At which pressure does the lattice parameter a of PdTe (NiAs type) come to 4.1542 Å? We accept results within 0.0020 Å. The calculations use PBEsol in Quantum ESPRESSO 7.5. The runs are limited to 0, 1, 2 and 3 GPa.

The first result, at 0 GPa, is 4.1765 Å. The value so far is too high. We know that pressure usually shortens the lattice parameters. So the next run used 2 GPa. It gave 4.1545 Å. That is close enough to the target of 4.1542 Å. The search stops here.